Finding the right pressure for a chosen density in ZrGe2SnO6 (R3m)

At which pressure does the density of ZrGe2SnO6 (R3m) reach 5.685 g/cm³, within 0.020 g/cm³? Calculations with LDA in CP2K can answer this. Runs were possible at a fixed set of settings only. These were 0, 3, 6 and 9 GPa.

The first run is at 6 GPa. It gives 5.824 g/cm³.
The current value is too high. Here the physics helps, since pressure raises the density. The next setting is therefore 3 GPa. It gives 5.690 g/cm³.
This is close enough to the target of 5.685 g/cm³. The search stops after two runs.